Here I try to find, out of 12 crystals of three elements, one whose longitudinal speed of sound is 9.8 km/s within 0.1 km/s. Each candidate is calculated separately with MACE-MPA-0 in MACE.

Each candidate's mean atomic mass is known beforehand and appears below.

```
candidate        mean atomic mass (u)
BaSiO3 (Amm2)                      43
Fe8CN (Fm-3m)                      47
FeCoPt (P3m1)                     103
Sc4AlN5 (R-3m)                     28
Ta3NbRu4 (Pmmm)                   130
Ni3RuSi4 (Pm)                      49
ZnSiP2 (P-4m2)                     39
Zr2FePt3 (R-3m)                   137
TaNb3N4 (P3m1)                     64
HfGeO4 (F-43m)                     53
Y2Mg3P4 (P-43m)                    42
Ti2CuPd (Pmm2)                     66
```

In earlier results for crystals of three elements, the longitudinal speed of sound mostly falls as the mean atomic mass rises, so a higher mean atomic mass points to a lower longitudinal speed of sound. I picked candidates on that basis.

1. For BaSiO3, the first candidate, I get 5.4 km/s.
2. The result is too low. I move to a lower mean atomic mass and try Sc4AlN5 (28 u), which gives 9.9 km/s.

This crystal meets the target of 9.8 km/s, which ends the search.